The task is to find a biaxial strain in the (110) plane for AlAs (zinc blende). At that biaxial strain in the (110) plane, the maximum zone-centre phonon frequency without LO shift should be 329 cm⁻¹, within 1 cm⁻¹. Calculations with GFN1-xTB in tblite 0.8.0 answer this. The settings at which a calculation may be performed are restricted to -0.75, 0, +0.75 and +1.5 %.

A first calculation at 0 % gives 338 cm⁻¹. Too high so far. One point cannot show the trend. The next run is at +1.5 %, and it gives 329 cm⁻¹. The value is close enough to the target. No further runs are needed.